The question is which of these 8 crystals of space group P2_1/m that contain oxygen has a band gap of 3.95 eV, within 0.20 eV. The band gap is calculated with HSE06@PBE in GPAW 26.7.0, one candidate at a time. All geometries come from an earlier relaxation with PBEsol.

The mean atomic mass is already known for every candidate and is listed below.

| candidate | mean atomic mass (u) |
|---|---|
| BaZrAl2O6 | 37.9 |
| Li2H4BrClO2 | 16.5 |
| KBrO3 | 33.4 |
| Rb2AgSbO4 | 58.1 |
| Rb2AgAsO4 | 52.2 |
| Y2Si2O7 | 31.5 |
| CsPH2O4 | 28.7 |
| Rb2AgPO4 | 46.7 |

In earlier results for crystals of space group P2_1/m that contain oxygen, the mean atomic mass and the band gap mostly move in opposite directions. A higher mean atomic mass therefore points to a smaller band gap, and that guides the choice. The first candidate is Y2Si2O7, with a band gap of 7.08 eV. The last result lies above the target. Going to a higher mean atomic mass, the choice is Rb2AgSbO4 with 58.1 u, giving 2.63 eV. Drawing a straight line through the last two results gives a mean atomic mass of roughly 50.2 u. The closest remaining match is Rb2AgAsO4 at 52.2 u, with a result of 3.19 eV. A straight line through the last two results puts the target at a mean atomic mass of about 44.2 u. Of the remaining candidates, Rb2AgPO4 comes closest with 46.7 u, and it gives 3.97 eV. That is within the tolerance, so this crystal is the one being looked for.